Screening crystals that contain bromine for a chosen band gap

The task: find which of 12 crystals that contain bromine reaches a band gap of 0.9 eV, within 0.2 eV, calculating one candidate at a time with HSE03 in VASP. Before these calculations, all structures had been relaxed with PBEsol. The table lists the known mean atomic mass of every candidate.

| candidate | mean atomic mass (u) |
|---|---|
| RbSr2AsBr2 (P-6m2) | 82.57 |
| KBr (rock salt) | 59.50 |
| Zn4Cd2Hg2P4BrCl3 (Fmm2) | 74.85 |
| Mg2BrCl3 (P-6m2) | 39.14 |
| CsPbI2Br (P4/mmm) | 134.76 |
| Na4I3BrO12 (R3) | 37.23 |
| K4BrCl3 (Pm-3m) | 42.83 |
| K2BrCl (P4/mmm) | 48.39 |
| Cs2TeBr3Cl3 (R3m) | 82.16 |
| AuBr (rock salt) | 138.44 |
| Rb2TeBr3Cl3 (R3m) | 71.62 |
| Cs2SnPbI4Br2 (Pmmm) | 125.91 |

Earlier results for crystals that contain bromine show that those with a higher mean atomic mass mostly have lower values of band gap. This guides the choice. The first result, for Rb2TeBr3Cl3, is 2.7 eV. This is more than the target, which points toward a higher mean atomic mass. RbSr2AsBr2, with 82.57 u, gives 1.0 eV. Being close enough to 0.9 eV, this crystal ends the search.